## Control of volume per atom in HfSi5N8 (I-4) by strain along [001] under uniaxial stress

This memo describes a search for the strain along [001] under uniaxial stress at which HfSi5N8 (I-4) has a volume per atom of 10.39 Å³, with a tolerance of 0.01 Å³. The calculations use PET-MAD-S 1.6 in UPET 0.3.1. Calculations are available only at the following settings: -1.6, -0.8, 0, +0.8 and +1.6 %.

An initial run is made at +0.8 % and gives 10.48 Å³. The value so far is too high. Since stretching a crystal usually gives it more volume, the next run uses −0.8 %, which gives 10.43 Å³.

A straight line through the last two runs reaches the target at about −2.08 %. The nearest available setting is −1.6 %, which gives 10.40 Å³. This meets the tolerance, and the search is complete after three runs.